Among 11 crystals that contain zinc, we want one whose band gap comes to 4.502 eV, within 0.100 eV. Calculations run one candidate at a time with HSE06@PBE in GPAW 26.7.0. All calculations start from structures relaxed with PBEsol. We already have the mean atomic mass for all candidates, as listed below.

```
candidate,structure,mean atomic mass (u)
Na4Zn4SiSe2C,I4mm,46.0
MgZn5Te2S4,P3m1,61.2
ZnPbTe2,P-4m2,131.9
Zn4SeS3,P3m1,54.6
MgZn3S4,Pm,43.6
Mg4ZnSnO6,P2/m,31.4
MgZnO2,Cmmm,30.4
ZnGeO3,C2/m,37.2
Mg8ZnCdO10,C2/m,26.6
CaZn3S4,P3m1,45.6
ZnBeTeSe,R3m,70.2
```

Past results for crystals that contain zinc point the way: a higher mean atomic mass has mostly come with a smaller band gap, and the choice follows from that.

Our first calculation is for Na4Zn4SiSe2C and gives 1.514 eV. Too low a value calls for a lower mean atomic mass. The candidate Mg8ZnCdO10, with 26.6 u, is calculated next and gives 4.514 eV. This is the crystal we were looking for, so the search stops here.